**Adjusting share of N replaced by As to reach a target lattice parameter a in AlGa2N3 (Pm)**

Calculations at the PET-OMat-S level in UPET are used here to find at which share of N replaced by As the lattice parameter a of AlGa2N3 (Pm) equals 6.56 Å, within 0.08 Å. At present, the calculations can be carried out at 0, 66.7, 83.3 and 100 % only.

Starting at 0 %, the calculation gives 5.51 Å. Too low at the extreme setting means the remaining settings are all on one side. The next run uses 83.3 % and returns 6.78 Å. From the last two runs, a straight line puts the target at about 69 %. Closest to that is 66.7 %, with a result of 6.53 Å. This meets the target: at 66.7 % the value is 6.53 Å, after three runs.